### Density of HfPtSi (half-Heusler) as a function of strain along [001] under uniaxial stress

For HfPtSi (half-Heusler), the question is which strain along [001] under uniaxial stress gives a density of 11.662 g/cm³ within 0.005 g/cm³. Each run is a PBE calculation in SIESTA. The entries for this crystal cover 0, +1, +2 and +3 % and no other settings.

Starting at 0 %, the run gives 11.725 g/cm³. The last result is too high. As stretching a crystal usually lowers its density, the next candidate is +1 %, whose run gives 11.693 g/cm³.

The last two results, joined by a straight line, point to about +2.0 %. At +2 %, the nearest setting, the result is 11.662 g/cm³. This value is close enough to 11.662 g/cm³, so no further runs are needed. Total: three runs.